Computational screening of crystals of space group Cm by band gap

Using GPAW with MS2, band gap is calculated candidate by candidate to find which of 17 crystals of space group Cm reaches 0.514 eV within 0.100 eV. The structures used here come from relaxations with PBEsol.

For every candidate, mean atomic mass is known in advance:

\begin{tabular}{lr}
\hline
candidate & mean atomic mass (u) \\
\hline
GaIn3As2P2 & 78 \\
AlGaS3 & 39 \\
Al4SbAs2P & 51 \\
Al5Ga3N8 & 29 \\
Al2GaAu3Se6 & 99 \\
Ga3AsP2 & 58 \\
GaInAsP & 73 \\
Al2Ga2SbAs2P & 62 \\
AlGaSe3 & 67 \\
GeSn2Sb & 108 \\
Al2GaAu3Te6 & 123 \\
AlGa3O6 & 33 \\
Sr3Ca4 & 60 \\
Zn2SeS & 60 \\
AlGa4InN6 & 42 \\
Sn2Pb3Te4Se & 145 \\
AlGaO3 & 29 \\
\hline
\end{tabular}

Guided by earlier results for crystals of space group Cm, in which a higher mean atomic mass mostly accompanies a smaller band gap, the search picks candidates accordingly. We begin with Al2GaAu3Se6, obtaining 0.000 eV. Next is GaIn3As2P2, whose mean atomic mass of 78 u is lower. Its result is 0.601 eV. With this, the crystal sought is found after two runs.